Sought: the share of N replaced by C at which Hf2Ti2NbN5 (Imm2) has a density of states near the Fermi level of 0.33 states/eV per atom, within 0.01 states/eV per atom. Calculations with r2SCAN+rVV10 in VASP. Structures were relaxed beforehand with r2SCAN. The available settings are limited to 0, 40, 60, 80 and 100 %.

At 80 % the value is 0.23 states/eV per atom. The value is too low, and the direction is not yet known. A second run at 60 % gives 0.30 states/eV per atom.

The step helped but not enough. Continuing to 0 % gives 0.42 states/eV per atom. The last two runs, joined by a straight line, put the target near 45 %. At 40 %, the closest setting available: 0.33 states/eV per atom. That matches 0.33 states/eV per atom within tolerance, and the search stops here, after four runs.